### Tin-doped crystals that contain selenium: search for a given substitution energy

To find which of 11 tin-doped crystals that contain selenium reaches a substitution energy of 3.93 eV within 0.10 eV, we ran PBEsol calculations in the unnamed plane-wave code, one candidate at a time.

Each candidate's change in volume per atom had been calculated earlier. These values are given below.

```
candidate    crystal structure                      defect  change in volume (%)
CdSe                  wurtzite  Sn-doped, cell of 36 atoms                   1.6
Ti5Se4                    I4/m  Sn-doped, cell of 27 atoms                   2.6
Pb2SeS                  P4/mmm  Sn-doped, cell of 32 atoms                  −0.2
Sc2Ge2Te4Se                 Cm  Sn-doped, cell of 36 atoms                   1.3
TiSe                 NiAs type  Sn-doped, cell of 36 atoms                   3.5
AlCuSe2                  I-42d  Sn-doped, cell of 32 atoms                   1.6
Ga2AgAsSe2               I-4m2  Sn-doped, cell of 30 atoms                   2.1
Ti3SeS2                     Cm  Sn-doped, cell of 36 atoms                   2.7
Ga2CuAsSe2               I-4m2  Sn-doped, cell of 54 atoms                   1.0
ZnSe                  wurtzite  Sn-doped, cell of 36 atoms                   2.9
MgSe               zinc blende  Sn-doped, cell of 54 atoms                   1.4
```

Earlier results for tin-doped crystals that contain selenium showed that those with a larger change in volume per atom mostly have a higher substitution energy. This guided the choice of candidates. First calculated was Sn-doped CdSe, with a substitution energy of 3.27 eV. Too low. The next candidate, Sn-doped Ga2AgAsSe2, had a larger change in volume per atom of 2.1 % and came out at 1.07 eV. For Sn-doped Ga2AgAsSe2, the value moved away from the target, which showed that the change in volume per atom was not the only factor. We carried on with the search. Since the result was too low, we chose Sn-doped TiSe, with a larger change in volume per atom (3.5 %). Its result was 4.00 eV. The result was within the tolerance, and the search ended with this crystal.